The aim is to determine the strain along [11-20] under uniaxial stress for which Si3N4 (P6_3/m) attains a volume per atom of 10.205 Å³, within a tolerance of 0.005 Å³. The calculations are carried out in CP2K with LDA. Calculations are available only at the following settings: -2.25, -1.5, -0.75 and 0 %.

The first run, at 0 %, gives 10.239 Å³. So far the result is too high. It is known that stretching a crystal usually gives it more volume. The search therefore moves to −1.5 %, which yields 10.170 Å³. Linear estimation from the two latest results suggests a setting of about −0.74 %. The nearest one available, −0.75 %, returns 10.204 Å³. With this result inside the tolerance, the search is complete after three runs.